### Worked example: which biaxial strain in the (0001) plane yields the wanted in-plane stress for Si (R-3)

The task is to find the biaxial strain in the (0001) plane that brings the in-plane stress of Si (R-3) to 2.005 GPa, within 0.200 GPa. Each run is a calculation with PBEsol in VASP. Only the settings -1, -0.5, +0.5 and +1 % are available for the calculations.

We begin at -0.5 %. The result is -0.996 GPa.

The value so far is too low. We know that more stretching needs more tensile stress. This tells us which side to search. The next setting is +1 %, and it gives 1.977 GPa.

We are done. The setting +1 % gives 1.977 GPa, which meets the target of 2.005 GPa. In total we needed two runs.